We look for a crystal among 10 crystals of three elements whose band gap is 1.58 eV, to within 0.09 eV. Each candidate is calculated in turn, using revPBE+D3 in GPAW 26.7.0.

The known mean atomic mass of each candidate is given in the following table.

| candidate | structure | mean atomic mass (u) |
|---|---|---|
| GaAlAs2 | Pmc2_1 | 62 |
| SiSnC2 | P6_3mc | 43 |
| Zn4SeS3 | P3m1 | 55 |
| Zn2SeS | P3m1 | 60 |
| ZnSnO2 | P4mm | 54 |
| MgGeO3 | R-3 | 29 |
| GeSiC2 | P6_3mc | 31 |
| AgAsS2 | R-3m | 62 |
| AgBiS2 | R-3m | 95 |
| GaAlN2 | Pmc2_1 | 31 |

Earlier results for crystals of three elements show that those with a higher mean atomic mass mostly have a smaller band gap. This trend guides the choice of candidates.

Candidate one is GaAlAs2. Its calculated band gap is 1.04 eV. The value is below the target. The next candidate needs a lower mean atomic mass. ZnSnO2 has 54 u and gives 1.32 eV. From a linear estimate through the last two points, the target lies at a mean atomic mass of about 47 u. SiSnC2, at 43 u, comes closest and returns 1.61 eV. This is the crystal that was looked for. No further candidates need to be checked.